The question addressed here is what strain along [1-100] under uniaxial stress gives Li13Sn5 (P-3m1) a volume per atom of 18.21 Å³, allowing a deviation of 0.02 Å³. It is answered by calculations with r2SCAN in the unnamed plane-wave code. Only the following settings can be computed: -1.6, -0.8, 0, +0.8 and +1.6 %.

The search begins at -1.6 %, where the result is 17.79 Å³.

The result up to this point is too low. Given that stretching a crystal usually gives it more volume, the setting -0.8 % is taken next, and it gives 17.90 Å³.

The last two runs, joined by a straight line, point to approximately +1.45 %. At +1.6 %, the closest available setting, the value is 18.20 Å³.

This result is close enough to the target, within the stated tolerance, and the search ends at this point.